Which of 10 crystals of three elements has a band gap of 0.870 eV, within 0.100 eV? The candidates are calculated one by one with PBEsol in VASP 6.6.1. The following table gives the mean atomic mass of every candidate, which is known in advance.

| candidate | structure | mean atomic mass (u) |
|---|---|---|
| Nd2TeO2 | P-3m1 | 89.62 |
| Zr2TiC3 | P-3m1 | 44.39 |
| ZnAl2O4 | spinel | 26.19 |
| FeNi6Pt | Pmm2 | 75.39 |
| TiSn3O8 | Pmmm | 44.33 |
| Ag4Br3Cl | Pm-3m | 88.33 |
| GaAl3N4 | Amm2 | 25.84 |
| ZrNb7N8 | P2/m | 53.35 |
| MgMnO3 | I4/mcm | 25.45 |
| Si8Ge7C | F-43m | 46.57 |

The choice is guided by earlier results for crystals of three elements, in which those with a higher mean atomic mass mostly have a smaller band gap.

The first crystal calculated is ZrNb7N8, with the result 0.000 eV. With the value too low, TiSn3O8 is chosen next for its lower mean atomic mass of 44.33 u. Its result is 0.868 eV. This identifies the crystal sought, after two runs.